## Control of uniaxial stress in Cd6HgTe7 (R3m) by strain along [0001] under uniaxial stress

This section searches for the strain along [0001] under uniaxial stress that gives Cd6HgTe7 (R3m) a uniaxial stress of 0.71 GPa, with a tolerance of 0.10 GPa. All runs use PBE, as implemented in Quantum ESPRESSO 7.5. The available settings are limited to -3, -1.5, +1.5 and +3 %.

The first run, at −1.5 %, gives −0.70 GPa. It is known that more stretching needs more tensile stress. With the value so far too low, the search moves to +3 %, which yields 1.43 GPa. A straight line through the last two runs reaches the target at about +1.5 %. The nearest available setting is +1.5 %, which gives 0.71 GPa. The target value 0.71 GPa is reached within the tolerance, which ends the search.